We look for a crystal with an elastic constant C12 of 73 GPa within 4 GPa among 8 crystals with the spinel structure. Each candidate gets its own PBEsol calculation in VASP. The table below lists the mean nearest-neighbour distance for each candidate, taken from earlier calculations.

```
candidate  mean nearest-neighbour distance (Å)
MgIr2O4                                  2.051
MgGa2O4                                  1.981
Li2CdCl4                                 2.490
CaY2Se4                                  2.805
Lu2HgS4                                  2.575
Lu2ZnS4                                  2.441
Mg2SiO4                                  1.785
Lu2CdS4                                  2.563
```

Among crystals with the spinel structure, a larger mean nearest-neighbour distance mostly goes with a lower elastic constant C12, according to earlier results. This guides our choice of candidates. The first candidate is Li2CdCl4, and its elastic constant C12 comes out as 30 GPa. Too low, so we turn to a smaller mean nearest-neighbour distance and pick MgIr2O4 (2.051 Å). The result is 156 GPa. A linear estimate from the last two results suggests a mean nearest-neighbour distance of roughly 2.340 Å. The closest remaining candidate is Lu2ZnS4 (2.441 Å), which yields 61 GPa. We now compare the remaining candidates with the range that the search rule and the results define: a mean nearest-neighbour distance between 2.051 Å and 2.441 Å. None of them lies inside it, and the search closes here. The nearest value so far is 61 GPa, for Lu2ZnS4.